**Locating the biaxial strain in the (001) plane at which CuO (P4_2/mmc) reaches the wanted volume per atom**

At which biaxial strain in the (001) plane does the volume per atom of CuO (P4_2/mmc) come to 11.31 Å³, within 0.03 Å³? We answer this with SevenNet-l3i5 runs in SevenNet. We can run the calculations only at -2.4, -1.2, 0, +1.2 and +2.4 %.

We start at 0 % and get 11.13 Å³.

So far the value is too low, and stretching a crystal usually gives it more volume. This points to +2.4 % as the next setting. It gives 11.47 Å³.

From the last two runs a straight line gives roughly +1.3 %. We take +1.2 % as the nearest setting. Result: 11.30 Å³.

That lies close enough to 11.31 Å³, and the search ends after three runs.